Using CP2K at the rev-vdW-DF2 level, I search 14 crystals of space group Cm for a mean nearest-neighbour distance of 2.45 Å, with a tolerance of 0.04 Å, calculating one candidate at a time. The mean atomic mass is already known for every candidate and is listed below.

| candidate | mean atomic mass (u) |
|---|---|
| W2MoSe3S3 | 88.5 |
| Ge5Se7S3 | 67.5 |
| InB3P2N2 | 29.7 |
| Ge2Sb2Te5 | 114.1 |
| GaB3P2N2 | 24.0 |
| TaNbMo3 | 112.3 |
| Zr3W3C5 | 80.5 |
| SbAsTe2Se | 106.2 |
| PtSeS | 102.0 |
| ScSbTe2Se | 100.2 |
| InGe2SbTe5 | 113.3 |
| W2Te3S | 130.4 |
| AlB3P2N2 | 18.7 |
| ZrHf2Ti3N6 | 56.3 |

Since earlier results for crystals of space group Cm mostly pair a higher mean atomic mass with a larger mean nearest-neighbour distance, I use the mean atomic mass to pick which candidate to try. A first calculation for W2Te3S yields 2.58 Å. The value lies above the target, so I select Ge2Sb2Te5, with a lower mean atomic mass of 114.1 u. I find 2.85 Å. The result for Ge2Sb2Te5 moved away from the target, against the rule of thumb, so the mean atomic mass is not all that matters. With the result above the target, I move to Zr3W3C5, whose mean atomic mass of 80.5 u is lower. The calculation gives 2.13 Å. A straight line through the last two results puts the target at a mean atomic mass of about 95.4 u. Of the remaining candidates, ScSbTe2Se (100.2 u) comes closest and gives 2.85 Å. Drawing a straight line through the two most recent results, I place the target at a mean atomic mass of about 89.3 u. Among those left, W2MoSe3S3 (88.5 u) lies nearest and gives 2.46 Å. The value agrees with 2.45 Å within the tolerance, so this crystal is the answer to the search.